Calculations with rev-vdW-DF2 in VASP are made, candidate by candidate, to find which of 13 crystals that contain selenium reaches a minimum direct gap of 0.366 eV within 0.050 eV. For each candidate, the mean nearest-neighbour distance has been obtained in earlier calculations. The values are as follows.

| candidate | structure | mean nearest-neighbour distance (Å) |
|---|---|---|
| InSe | C2/m | 2.702 |
| W3Se2S4 | Cm | 2.444 |
| WMoSe4 | P-3m1 | 2.543 |
| GaSe | P6_3mc | 2.469 |
| ZrHfSeS3 | P3m1 | 2.576 |
| In4TeSeS2 | Cm | 2.607 |
| Hf2PtSe4S2 | P3m1 | 2.571 |
| BePbSeS | P6_3mc | 2.381 |
| ZrHfSnSe6 | P3m1 | 2.703 |
| Ga2SeS | P-6m2 | 2.415 |
| SiSe2 | I-42d | 2.311 |
| Ge2Sb4Te5Se3 | Cm | 2.921 |
| W2TeSe2S | Cm | 2.514 |

For crystals that contain selenium, earlier results indicate that the minimum direct gap is mostly smaller where the mean nearest-neighbour distance is larger. Candidates are chosen accordingly.

1. For W3Se2S4, the first candidate, a minimum direct gap of 1.704 eV is obtained.
2. A larger mean nearest-neighbour distance is sought because the last value is too high. The candidate Ge2Sb4Te5Se3 (2.921 Å) is taken and gives 0.400 eV.

The crystal sought is thereby found, and no further candidates are examined.